The question for C (diamond) is at which biaxial strain in the (001) plane its bulk modulus reaches 453 GPa, within 9 GPa. We answer it with PBEsol calculations in Quantum ESPRESSO. Runs exist for -3, -1.5, 0, +1.5 and +3 % and for no other settings, so the question has to be answered on this grid.

A first calculation at +1.5 % yields 409 GPa.
We are below the target, and with only one run the way forward is not clear. At 0 % the value is 450 GPa.
This result is close enough to the target of 453 GPa, and the search stops after two runs.